Searching crystals that contain cadmium for a target Debye temperature

We have 15 crystals that contain cadmium and want the one whose Debye temperature is 220.33 K, within 5.00 K. Each candidate gets its own PET-OMat-S calculation in UPET 0.3.1, one after another. Here is the mean nearest-neighbour distance for each candidate, taken from earlier calculations:

```
candidate             mean nearest-neighbour distance (Å)
CrCd2O4 (I4/mmm)                                   2.0077
Cr2CdSe4 (spinel)                                  2.5706
MnCd3Te4 (P-43m)                                   2.7867
Ga4CdAu (Pmn2_1)                                   2.6917
Zn2Cd4Se3S3 (P3m1)                                 2.5126
Sr2CdMoS6 (I4/m)                                   2.5575
Cd3NiS4 (Amm2)                                     2.4039
Lu2YCd3 (P-3m1)                                    3.1736
MnCdO2 (Cm)                                        2.1221
CdAg2SnTe2Se2 (Aem2)                               2.6875
Cd4Hg2Se5S (P3m1)                                  2.6631
CdAg2SnTe3S (Cm)                                   2.6441
CaZnCd2O4 (P3m1)                                   2.1412
CdPb5S6 (C2/m)                                     2.8637
ZnCd2Hg2Se5 (Imm2)                                 2.6387
```

What guides the choice is a trend in earlier results for crystals that contain cadmium: where the mean nearest-neighbour distance is larger, the Debye temperature is mostly lower.

Our first pick is Ga4CdAu. It comes out at 122.95 K.

Since that is too low, MnCdO2, with a smaller mean nearest-neighbour distance of 2.1221 Å, is next. Result: 277.69 K.

The linear estimate from the last two results is a mean nearest-neighbour distance of about 2.3332 Å. Of those left, Cd3NiS4 is nearest, with 2.4039 Å, and it comes out at 219.52 K.

This is the one we wanted, and the search ends after three runs.